We want to find the pressure at which HfC (rock salt) has a density of 13.54 g/cm³, give or take 0.04 g/cm³. The runs use PBEsol in Quantum ESPRESSO. The settings available for a run are 0, 5, 10, 15 and 20 GPa, and nothing in between.

Running at 0 GPa first, we obtain 12.92 g/cm³.

The result so far is too low. Since pressure raises the density, the next run moves to 10 GPa, which gives 13.40 g/cm³.

A linear estimate from the last two runs suggests 12.9 GPa. The nearest setting on offer is 15 GPa, and it gives 13.62 g/cm³.

This search finishes without a setting inside the tolerance. The target of 13.54 g/cm³ sits between the results of the neighbouring settings 10 GPa and 15 GPa. The better of the two is 15 GPa, giving 13.62 g/cm³, and a straight line between them meets the target at roughly 13.2 GPa.

Every run so far appears in the table below, in the order in which it was made.

| pressure (GPa) | density (g/cm³) |
|---|---|
| 0 | 12.92 |
| 10 | 13.40 |
| 15 | 13.62 |